In this example we want to find the pressure at which the change in volume per atom of ScNbO4 (P-4m2) comes to -6.035 %, within 0.400 %. We answer this with calculations using PET-OMAD-S in UPET 0.3.1. Only 5, 10, 15 and 20 GPa are available as settings for the runs, and any answer must be chosen from among them.

Our first calculation, at 20 GPa, yields -8.494 %. Since the first run sat at the edge of the available settings and its value was too low, all remaining candidates lie on one side. Of these, 10 GPa comes next, and it gives -4.790 %.

If we draw a straight line through the two most recent results, it meets the target near 13.4 GPa. We therefore run at 15 GPa, the closest available setting, and get -6.750 %. Here the search ends without a match. The settings 10 GPa and 15 GPa sit next to each other, and the target -6.035 % falls between their results, but both miss it by more than the tolerance allows. The nearest is 15 GPa, which gives -6.750 %, and drawing a straight line between the two results suggests the target would be met at about 13.2 GPa.

For reference, here are all of these runs again, in the order they were made.

```
pressure (GPa)  change in volume (%)
20                            -8.494
10                            -4.790
15                            -6.750
```